Screening films that contain gallium for a target surface energy

Aim: among 8 films that contain gallium, find one with a surface energy of 1.093 J/m², within 0.010 J/m². Candidates are calculated one by one with PET-MAD-S 1.6+D3(BJ) in UPET. The table lists the mean nearest-neighbour distance of each candidate, as known from earlier calculations.

| candidate | crystal structure | film | mean nearest-neighbour distance (Å) |
|---|---|---|---|
| Ga3SbAsP(11-20) | P3m1 | 4.1 Å | 2.3956 |
| AlGa5P6(010) | Cm | 17.3 Å | 2.3346 |
| Al2GaAs2P(100) | Imm2 | 8.0 Å | 2.3679 |
| GaIn4As5(010) | Imm2 | 10.8 Å | 2.5586 |
| AlGa3As3P(11-20) | R3m | 6.0 Å | 2.3933 |
| AlGaSbP(11-20) | R3m | 8.3 Å | 2.4141 |
| GaP(10-10) | wurtzite | 6.6 Å | 2.2868 |
| AlGaO3(100) | C2/m | 5.2 Å | 1.8338 |

Among films that contain gallium, those whose mean nearest-neighbour distance is larger have mostly shown a lower surface energy in earlier results. The search uses this as a guide. First up is Ga3SbAsP(11-20), at 0.631 J/m². To go up, the next choice is AlGaO3(100), whose mean nearest-neighbour distance of 1.8338 Å is smaller. It gives 1.095 J/m². This is the crystal that was wanted, and the search ends.